Matching a target Young's modulus within a set of crystals of space group Pm-3m that contain nitrogen

Among 12 crystals of space group Pm-3m that contain nitrogen, the goal is a Young's modulus of 137 GPa, within 10 GPa. Candidates are calculated individually with SevenNet-l3i5 using SevenNet 0.13.0. Here is the formation energy for each candidate, taken from earlier calculations:

```
candidate	formation energy (eV/atom)
Hf3TiN4	-1.7717
Mn4N	-0.1769
VMn3N	-0.2403
Ti4C3N	-1.1670
Ti3InN4	-1.0214
Co4N	0.0257
Hf3InN4	-1.1762
Zr3InN4	-1.1279
Y4PN3	-1.4550
LaHo3N4	-1.6082
YTi3N	-0.5955
VAl3N	0.1285
```

In crystals of space group Pm-3m that contain nitrogen, the formation energy and Young's modulus have tended to move in opposite directions in earlier results: a higher formation energy mostly means a lower Young's modulus. That guides the search.

I started with VMn3N, whose Young's modulus comes out as 261 GPa.

The value is above the target. A crystal with a higher formation energy is needed, so I took VAl3N (formation energy of 0.1285 eV/atom), and it gives 79 GPa.

The linear estimate from the last two results is a formation energy of roughly 0.0110 eV/atom. Co4N, with 0.0257 eV/atom, is the closest of those left, and its result is 130 GPa.

With this result the crystal counts as a match for 137 GPa, and no further candidates need to be checked.